For Ti2MoN3 (P-3m1), the lattice parameter c depends on pressure. Which value gives 7.4632 Å, within 0.0060 Å? PBEsol calculations in VASP 6.6.1 decide. The choice of settings is fixed. Calculations can be done at 0, 5, 10 and 20 GPa, and at no other values.

At 0 GPa, the first run gives 7.5005 Å. Here the result is too high. It is known that pressure usually shortens the lattice parameters. Following this, we try 10 GPa. It yields 7.4340 Å. By a straight line through the last two points, the target lies at about 5.6 GPa. The run at 5 GPa, the nearest setting, gives 7.4662 Å. That is close enough to 7.4632 Å. The search stops after three runs.